Identification of a crystal with a specified maximum atomic spin moment among crystals that contain lead

Among 10 crystals that contain lead, one with a maximum atomic spin moment of 3.8 μB, within 0.1 μB, is sought. The maximum atomic spin moment is calculated for one candidate at a time at the PBE level with the unnamed code. Earlier calculations provide the mean nearest-neighbour distance of every candidate, and these values are collected below.

| candidate | mean nearest-neighbour distance (Å) |
|---|---|
| RuPbO3 (Imma) | 2.12 |
| VPbS3 (P6_3/mmc) | 2.55 |
| Mn2HgPb (P4/mmm) | 2.92 |
| HfRuPb2O6 (C2/m) | 2.14 |
| BaMnPbSb (Imm2) | 3.08 |
| Ru2SnPbO6 (P4/mmm) | 2.15 |
| FePb (P2_13) | 2.78 |
| Fe3Pb (Fm-3m) | 2.66 |
| Sr2RuPbO6 (I4/m) | 2.13 |
| HfRuPb2O6 (P4/mmm) | 2.18 |

Candidates are selected on the basis that, for crystals that contain lead, earlier results mostly link a larger mean nearest-neighbour distance with a larger maximum atomic spin moment. A value of 0.9 μB is obtained for RuPbO3, the first candidate. The value falls short of the target, so a candidate with a larger mean nearest-neighbour distance is chosen. For Mn2HgPb (2.92 Å), 3.8 μB is obtained. This result is within the tolerance, so this crystal was identified as the one sought.